Of 11 films that contain magnesium, which reaches an ionisation energy of 4.7 eV (tolerance 0.2 eV)? Each candidate is calculated in turn with PBEsol in SIESTA 5.4.2.

Earlier calculations give the following band gap for the candidates.

<table>
<tr><th>candidate</th><th>crystal structure</th><th>film</th><th>band gap (eV)</th></tr>
<tr><td>KMgSb(10-10)</td><td>P6_3mc</td><td>8.3 Å</td><td>0.85</td></tr>
<tr><td>Mg4InSb(11-20)</td><td>R-3m</td><td>4.8 Å</td><td>0.49</td></tr>
<tr><td>MgZnF4(100)</td><td>P-42_1m</td><td>9.5 Å</td><td>4.77</td></tr>
<tr><td>MgF2(100)</td><td>rutile</td><td>11.6 Å</td><td>6.24</td></tr>
<tr><td>Mg5Te2S3(100)</td><td>I-4m2</td><td>6.4 Å</td><td>2.00</td></tr>
<tr><td>Mg4CdS5(100)</td><td>I-4m2</td><td>6.0 Å</td><td>2.69</td></tr>
<tr><td>Mg2ZnCdO4(110)</td><td>P4mm</td><td>11.0 Å</td><td>1.12</td></tr>
<tr><td>Mg2Zn3S5(11-20)</td><td>R3m</td><td>5.8 Å</td><td>3.14</td></tr>
<tr><td>MgSnO2(010)</td><td>P2_1/m</td><td>3.6 Å</td><td>1.71</td></tr>
<tr><td>MgFeF4(100)</td><td>Cmmm</td><td>6.7 Å</td><td>0.15</td></tr>
<tr><td>Mg3ZnO4(010)</td><td>C2/m</td><td>4.5 Å</td><td>0.69</td></tr>
</table>

The choice of candidate relies on earlier results for films that contain magnesium, in which a larger band gap mostly came with a higher ionisation energy.

The first candidate, Mg5Te2S3(100), gives 5.1 eV. Since the value is above the target, MgSnO2(010) follows, with its smaller band gap of 1.71 eV. It gives 4.6 eV. This crystal meets the target within tolerance, found after two runs. End of search.